## A crystal with a chosen defect formation energy among point defects in crystals that contain sulfur

The task in this entry is to find, among 11 point defects in crystals that contain sulfur, one whose defect formation energy is 1.3 eV within 0.2 eV. Each candidate is calculated separately with r2SCAN in VASP.

For each candidate, the table gives its maximum shift of a host atom from earlier calculations.

```
candidate   crystal structure                                                      defect  max. shift of a host atom (Å)
Mg2ZnCdS4                 R3m                         Mg-on-Zn antisite, cell of 32 atoms                           0.07
Cd3TeSeS                 P3m1                  Te vacancy (site 2 of 2), cell of 35 atoms                           0.70
Cd3SeS2                  Imm2         Cd vacancy (next to 2 S and 2 Se), cell of 29 atoms                           0.91
MgCdS2                   R-3m                                 S vacancy, cell of 27 atoms                           0.64
Zn6TeSe3S2                 Pm                   S vacancy (site 2 of 2), cell of 23 atoms                           0.69
Y2ZnS4                 spinel                                 S vacancy, cell of 27 atoms                           1.19
BiSI                     Pnma                                Bi vacancy, cell of 23 atoms                           2.28
CoSbS                   P2_13                                 S vacancy, cell of 23 atoms                           0.36
Li2S             antifluorite                                Li vacancy, cell of 47 atoms                           0.18
Mg2BeSeS2                P3m1  Se-on-S antisite (next to 3 Be and 1 Mg), cell of 24 atoms                           0.12
SnPbSeS                  Pmm2                                 S vacancy, cell of 31 atoms                           0.72
```

Among point defects in crystals that contain sulfur, a larger maximum shift of a host atom has mostly gone with a higher defect formation energy in earlier results. I let this guide which candidate to try.

1. For the S vacancy in Zn6TeSe3S2, the first candidate, the result is 4.0 eV.
2. Too high. I therefore pick the Mg-on-Zn antisite in Mg2ZnCdS4, whose maximum shift of a host atom is smaller at 0.07 Å, and obtain -1.4 eV.
3. The linear estimate through the last two points is a maximum shift of a host atom of 0.38 Å. The nearest candidate still open is the S vacancy in CoSbS, with 0.36 Å. The result is 3.3 eV.
4. Drawing a straight line through the two latest results, I expect the target at a maximum shift of a host atom of roughly 0.24 Å. Among those left, the Li vacancy in Li2S, at 0.18 Å, is nearest, and I obtain 1.4 eV.

So this is the crystal the search was meant to find.